# Search for a prescribed minimum direct gap among crystals of three elements

Using GPAW with LDA, we screen 14 crystals of three elements one by one for a minimum direct gap of 2.30 eV within 0.30 eV.

The table gives the known mean atomic mass of every candidate.

```
candidate        mean atomic mass (u)
Zn2TeSe (R3m)                    84.3
MgCN2 (R-3m)                     16.1
AlPN2 (R3m)                      21.5
Ag2HgI4 (P-42m)                 132.0
MgSO4 (I-4)                      20.1
AlIn2Sb3 (P3m1)                 103.7
Zn3HgS4 (P-4m2)                  65.6
MgZn2O3 (C2/m)                   33.8
BPO4 (I-4)                       17.6
LiHF2 (R-3m)                     11.5
Al2BAs3 (P3m1)                   48.3
ZnCdSe2 (P-4m2)                  83.9
CsTlF3 (Fm-3m)                   78.9
SrHfO3 (R3m)                     62.8
```

Among crystals of three elements, a higher mean atomic mass has mostly gone with a smaller minimum direct gap in earlier results, and this guides the search. For MgCN2, the first candidate, the minimum direct gap is 4.50 eV. This is too high, so a crystal with a higher mean atomic mass follows: Al2BAs3 (48.3 u), giving 0.50 eV. The linear estimate is a mean atomic mass of about 33.8 u. MgZn2O3, whose mean atomic mass is 33.8 u, comes nearest and gives 2.39 eV. With this result, the crystal matching 2.30 eV is found.